# Volume per atom of Zn3SeS2 (Cm) as a function of strain along [100] under uniaxial stress

We look for the strain along [100] under uniaxial stress at which Zn3SeS2 (Cm) has a volume per atom of 20.08 Å³, within 0.01 Å³. The runs use PBEsol in VASP 6.6.1. Only the following settings are available for calculation: -2.4, -1.6, -0.8 and 0 %.

At -1.6 %, the first run yields 20.15 Å³. The last result is too high, and stretching a crystal usually gives it more volume. Accordingly, -2.4 % is tried next. It yields 20.08 Å³. This meets the target 20.08 Å³ within the tolerance. The search ends, having taken two runs.